## Adjusting the mean nearest-neighbour distance of HfTiAl4O10 (Amm2) by varying the biaxial strain in the (001) plane

We look for the biaxial strain in the (001) plane that brings the mean nearest-neighbour distance of HfTiAl4O10 (Amm2) to 1.8576 Å within 0.0010 Å, calculating with PBEsol in VASP. The possible settings for a run are limited to -2.4, -1.2, 0, +1.2 and +2.4 %, so the answer has to be found among these values.

At 0 %, the starting point, the calculation gives 1.8676 Å. So far the result is too high. It is known that stretching a crystal usually moves its atoms apart. The search therefore continues with -1.2 %, and the calculation returns 1.8617 Å. A straight line through the last two runs reaches the target at about -2.0 %. The nearest available setting is -2.4 %, which gives 1.8545 Å. The target of 1.8576 Å lies between the results for -2.4 % and -1.2 %, which are neighbouring settings, but neither result is within the tolerance. The closest is -2.4 %, with 1.8545 Å. A straight line between the two results reaches the target at about -1.9 %.